The question addressed here is which of 14 crystals of space group R-3m has a band gap of 2.01 eV, within 0.09 eV. The band gap is calculated with PBE0 in VASP 6.6.1 for one candidate at a time. Structural relaxation had been performed earlier with PBE, and the resulting crystal structures were used as they were.

The table below lists the candidates together with their mean atomic mass, which is already known.

| candidate | mean atomic mass (u) |
|---|---|
| MgPbSe2 | 97 |
| Rb2O | 62 |
| Cs2O | 94 |
| SnPbTe2 | 145 |
| Si4Ge | 37 |
| Pb2TeSe | 155 |
| CsAgF2 | 70 |
| ScGaN2 | 36 |
| Pb4SeS3 | 125 |
| Si3Ge3N8 | 30 |
| MgSnSe2 | 75 |
| CuAg3Br2Cl2 | 77 |
| CsAuF2 | 92 |
| ScInN2 | 47 |

The choice of candidates is guided by earlier results for crystals of space group R-3m, in which the band gap is mostly smaller where the mean atomic mass is higher.

Starting with Pb2TeSe, the calculation gives a band gap of 1.62 eV.

Because the value is below the target, SnPbTe2 is tried next, since its mean atomic mass of 145 u is lower. It returns 1.30 eV.

The outcome for SnPbTe2 goes against the rule of thumb, since it lies further from the target, and so the mean atomic mass cannot be all that matters. The search carries on. With the value too low, the next choice is Pb4SeS3, which has a lower mean atomic mass of 125 u and gives 1.51 eV.

Drawing a straight line through the two most recent results places the target near a mean atomic mass of 77 u, so CuAg3Br2Cl2, the closest of those left at 77 u, is calculated next and yields 2.43 eV.

The last two results, joined by a straight line, point to a mean atomic mass of about 99 u. The search therefore continues with MgPbSe2, whose mean atomic mass of 97 u is the closest among those left, and obtains 1.99 eV.

This crystal thus meets the target of 2.01 eV, which concludes the search.